Setting the pressure to match a wanted mean nearest-neighbour distance for TiAl3 (I4/mmm)

We want to find the pressure at which TiAl3 (I4/mmm) has a mean nearest-neighbour distance of 2.70 Å, give or take 0.01 Å. The runs use r2SCAN in the unnamed plane-wave code. The set of settings that can be run is fixed to 0, 3, 6 and 9 GPa.

Running at 3 GPa first, we obtain 2.68 Å. So far the value is too low, and pressure usually brings the atoms closer together. That points to 0 GPa as the next setting, and it gives 2.70 Å. That is close enough to 2.70 Å, and the search ends after two runs.